Goal: find, among 13 crystals that contain antimony, a crystal whose effective electron mass is 0.161 mₑ within 0.009 mₑ. Calculations use r2SCAN+rVV10 in VASP 6.6.1, one candidate at a time.

The table below collects the band gap of each candidate, known from previous calculations.

```json
[
  {"candidate": "Ca3SbN (Pm-3m)", "band gap (eV)": 0.69},
  {"candidate": "GeSnSb4Te8 (C2/m)", "band gap (eV)": 0.33},
  {"candidate": "GeBi2Sb2S7 (P3m1)", "band gap (eV)": 0.74},
  {"candidate": "Bi4Sb2Te8S (C2/m)", "band gap (eV)": 0.41},
  {"candidate": "SnBiSbTe4 (R-3m)", "band gap (eV)": 0.54},
  {"candidate": "ScGe2SbTe5 (P3m1)", "band gap (eV)": 0.41},
  {"candidate": "InBSbP (R3m)", "band gap (eV)": 0.63},
  {"candidate": "SbSI (Pnma)", "band gap (eV)": 1.87},
  {"candidate": "BiSbSe3 (R3m)", "band gap (eV)": 0.36},
  {"candidate": "Sb4Te3S3 (Cm)", "band gap (eV)": 0.75},
  {"candidate": "Al2GaSb3 (Imm2)", "band gap (eV)": 1.04},
  {"candidate": "Al3Sb2As (P3m1)", "band gap (eV)": 0.82},
  {"candidate": "TaSn2SbO6 (Pmm2)", "band gap (eV)": 1.14}
]
```

Guiding the choice: in earlier results for crystals that contain antimony, those with a larger band gap mostly had a larger effective electron mass.

First candidate: Ca3SbN, with an effective electron mass of 0.202 mₑ. Above target, so the next pick is SnBiSbTe4, whose band gap, 0.54 eV, is smaller. Result: 0.156 mₑ. Found it. This crystal meets the tolerance after two runs.